We seek the biaxial strain in the (001) plane at which ZrWTe8 (P422) has a volume per atom of 28.7 Å³. A deviation of 0.1 Å³ is accepted. The volume per atom is calculated with PBEsol, using GPAW. Runs are possible at 0, +1.2, +2.4 and +3.6 %, and at no other setting.

The first setting is +2.4 %. It gives 29.8 Å³.

The current value is too high. We recall that stretching a crystal usually gives it more volume. This points to 0 % as the next setting, and the calculation gives 28.7 Å³. The result is close enough to 28.7 Å³. The search is complete after two runs.